# Search for a target band gap among crystals of three elements

We looked for a band gap of 4.75 eV, within 0.20 eV, among 12 crystals of three elements. One candidate at a time was calculated with HSE06+D3(BJ)-ATM in the unnamed code. All structures were first relaxed with PBEsol, a method other than the one used here. The table below gives the known mean atomic mass for each candidate.

| candidate | mean atomic mass (u) |
|---|---|
| Sc3InO6 (R3) | 34.57 |
| LiBiO2 (R-3m) | 61.98 |
| Zr2SnO6 (C2) | 44.13 |
| SrRuO3 (cubic perovskite) | 47.34 |
| Ga2InSb3 (I-4m2) | 103.26 |
| W2MoSi6 (C222) | 70.24 |
| CdTiO3 (R-3) | 41.65 |
| Ga3InAs4 (P-43m) | 77.96 |
| ZrSiO4 (I4_1/amd) | 30.55 |
| Zn3CdS4 (Amm2) | 54.60 |
| LuScO3 (R-3c) | 53.58 |
| GaIn3N4 (R3m) | 58.78 |

Among crystals of three elements, a higher mean atomic mass mostly goes with a smaller band gap, according to earlier results. We use this to guide the search.

For the first candidate, Sc3InO6, the band gap came out as 5.66 eV. The last result exceeded the target. We therefore moved to a higher mean atomic mass and calculated CdTiO3 (41.65 u), obtaining 4.69 eV. It is therefore the crystal that was looked for. The search required two runs.